## Going through crystals of two elements for one with the wanted density

Which of these 12 crystals of two elements has a density of 7.070 g/cm³, give or take 0.200 g/cm³? We work through them one by one with vdW-DF-cx runs in SIESTA. For guidance, the mean atomic mass of each candidate, already known:

\begin{tabular}{lrr}
\hline
candidate & structure & mean atomic mass (u) \\
\hline
Si5Sn & R32 & 43 \\
HfIr3 & Cu3Au type & 189 \\
PtSe2 & P6\_3/mmc & 118 \\
NbSe2 & P6\_3/mmc & 84 \\
LaTe & rock salt & 133 \\
SnS2 & CdI2 type & 61 \\
AlS & rock salt & 30 \\
InF & CsCl type & 67 \\
YIn3 & Cu3Au type & 108 \\
MoP2 & Cmc2\_1 & 53 \\
In2Bi & antifluorite & 146 \\
GeS2 & Pa-3 & 46 \\
\hline
\end{tabular}

For crystals of two elements, past results show mean atomic mass and density mostly rising together: a higher mean atomic mass, a higher density. That steers the search.

Starting with LaTe: 6.666 g/cm³.

That falls short. Trying a higher mean atomic mass with In2Bi (146 u) gives 7.016 g/cm³.

So this crystal is the one the search was after. Done after two runs.